Among 13 crystals that contain vanadium, one with a Young's modulus of 243.1 GPa, within 20.0 GPa, is sought. The Young's modulus is calculated for one candidate at a time at the PBEsol level with the unnamed code.

Earlier calculations provide the formation energy of every candidate, and these values are collected below.

| candidate | formation energy (eV/atom) |
|---|---|
| V4C3O (Cmmm) | -0.9001 |
| VWN2 (P-6m2) | -0.9008 |
| Ta2VCN2 (P3m1) | -0.9544 |
| ZrNb2VN4 (P3m1) | -1.3711 |
| V3Ga2WC2 (P3m1) | -0.4671 |
| NbV2Si6 (C222) | -0.5923 |
| ScVSi4 (F222) | -0.4741 |
| ZrVSi2 (P4/mmm) | -0.2505 |
| VWC2 (P-4m2) | 0.2861 |
| YScV2O8 (I-4) | -2.9883 |
| HfTaVC3 (Imm2) | -0.6771 |
| TiVGe (P-62m) | -0.4041 |
| TaV2Ge6 (C222) | -0.2748 |

Candidates are selected on the basis that, for crystals that contain vanadium, earlier results mostly link a higher formation energy with a lower Young's modulus.

1. VWC2 is calculated first and gives 160.7 GPa.
2. Since this result is too low, a crystal with a lower formation energy is selected next: ZrVSi2, with -0.2505 eV/atom, which gives 99.6 GPa.
3. The value obtained for ZrVSi2 does not follow the expected trend, suggesting that factors other than formation energy play a role. Further candidates are calculated. As the result is too low, VWN2 is calculated next, its formation energy of -0.9008 eV/atom being lower. It yields 606.7 GPa.
4. A straight line through the last two results places the target at a formation energy of about -0.4345 eV/atom. Of the remaining candidates, TiVGe (-0.4041 eV/atom) lies closest and gives 173.7 GPa.
5. The target is estimated at a formation energy of about -0.4837 eV/atom by a straight line through the last two points, and ScVSi4, with -0.4741 eV/atom, is the closest remaining choice. It gives 250.0 GPa.

With this value, the target of 243.1 GPa is reached, and this crystal was taken as the answer after five runs.